This search looks for a crystal with an effective electron mass of 0.30 mₑ, within 0.02 mₑ, among 9 crystals that contain phosphorus. Each candidate in turn gets an r2SCAN calculation in VASP. Earlier calculations give the band gap of each candidate, as listed below.

```
candidate   structure  band gap (eV)
Cd2SiSnP4         I-4           1.59
AlIn3AsP3        P3m1           1.07
Ca2SiSnP4         I-4           1.68
Ta2AsPO10          C2           4.16
Al2Ga4As5P         P1           1.50
GaIn2AsP2          Cm           0.85
AlIn4As4P        Imm2           0.57
Ca3PCl3         Pm-3m           2.18
Ba3GaPO7       P6_3mc           3.68
```

Among crystals that contain phosphorus, a larger band gap mostly goes with a larger effective electron mass, according to earlier results. The search uses this to choose among the candidates.

The first candidate is Ca2SiSnP4, with an effective electron mass of 0.63 mₑ. This is too high, so the next candidate has a smaller band gap: AlIn4As4P, at 0.57 eV. It gives 0.05 mₑ. A linear estimate from the last two results points to a band gap near 1.05 eV. The closest remaining candidate is AlIn3AsP3, at 1.07 eV, and it yields 0.10 mₑ. To bring the result up toward the target, we choose a larger band gap: Cd2SiSnP4 with 1.59 eV, giving 0.14 mₑ. This concludes the search with no crystal found. The data collected so far, together with the rule that steers the search, require band gap between 1.59 eV and 1.68 eV for a crystal at 0.30 mₑ. None of the remaining candidates meets this condition. The closest case is that of Cd2SiSnP4, at 0.14 mₑ, and the search stops after four runs.